The aim is to find the strain along [110] under uniaxial stress at which PbO2 (rutile) has a maximum zone-centre phonon frequency without LO shift of 575.6 cm⁻¹, within 0.9 cm⁻¹. Method: PBE in VASP 6.6.1. The available settings are -0.8, 0, +0.8 and +1.6 %, and no others can be run.

The first run, at 0 %, gives 581.2 cm⁻¹. The value is above the target. With one run the direction is unknown, so a second run follows at +0.8 %. It gives 575.2 cm⁻¹. That result is close enough to 575.6 cm⁻¹. The search stops after two runs. By interpolation, 575.6 cm⁻¹ itself corresponds to about +0.747 %.